## Target ionisation energy among films with (100) faces

The question is which of 10 films with (100) faces reaches an ionisation energy of 4.57 eV, within 0.09 eV. I compute the candidates one by one with LDA in SIESTA.

The table gives the band gap of each candidate, taken from earlier calculations.

```
candidate        crystal structure                    film  band gap (eV)
SrCu2S2(100)                I4/mmm                  11.2 Å           0.42
B3PN2(100)                    Imm2                   6.9 Å           1.39
Ca4SbPO(100)                  I4mm                   9.1 Å           0.64
Y3P3S2O10(100)                   –  10 Å, S at the surface           2.62
HfO2(100)                 P4_2/nmc                   8.8 Å           3.34
Ca2SnO4(100)                  Pbam                   8.6 Å           1.75
CaMnO3(100)                   Pnma                   5.3 Å           0.53
ZnHg2Te2Se(100)               Imm2                   4.4 Å           1.59
TiO2(100)                   rutile                   6.9 Å           2.15
SiSn(100)                     Pmma        12.4 Å, H-capped           0.79
```

My choice was guided by earlier results for films with (100) faces. In these, a larger band gap mostly comes with a higher ionisation energy. My first calculation is for SrCu2S2(100) and gives 3.89 eV. Too low, so next comes SiSn(100) with a larger band gap of 0.79 eV, giving 4.52 eV. This crystal meets the target of 4.57 eV, which ends the search.